**The biaxial strain in the plane normal to [111] at which Cs2AgBiBr6 (Fm-3m) attains a chosen volume per atom**

We ask at which biaxial strain in the plane normal to [111] the volume per atom of Cs2AgBiBr6 (Fm-3m) reaches 37.57 Å³, within 0.04 Å³, and answer this with PBE calculations in the unnamed plane-wave code. Runs are available at -2.5, -1.88, -1.25, -0.63 and 0 % and at no other settings.

A first run at -2.5 % returns 36.96 Å³. The value so far is too low. Since stretching a crystal usually gives it more volume, the next run moved to -1.25 %, which gave 37.39 Å³. The linear estimate based on the last two runs is about -0.73 %. Running at -0.63 %, the nearest setting on offer, gives 37.59 Å³. This meets the target of 37.57 Å³ within the tolerance, which concludes the search.